At which biaxial strain in the (001) plane does the mean nearest-neighbour distance of Si3C5 (P-43m) come to 1.7343 Å, within 0.0008 Å? We answer this with GFN1-xTB calculations in tblite. We can run the calculation at -2.25, -1.5, -0.75 and 0 %, and at no other setting.

The first run is at 0 %. It gives 1.7451 Å. The value so far is too high. We know that stretching a crystal usually moves its atoms apart. The next setting is therefore -0.75 %. It gives 1.7397 Å. Draw a straight line through the last two points. It meets the target near -1.50 %. At -1.5 %, the closest setting, we get 1.7344 Å. That lies within the tolerance. The search took three runs.

All runs from the steps above are collected below in the order in which they were made.

```
strain (%)  mean nearest-neighbour distance (Å)
0                                        1.7451
-0.75                                    1.7397
-1.5                                     1.7344
```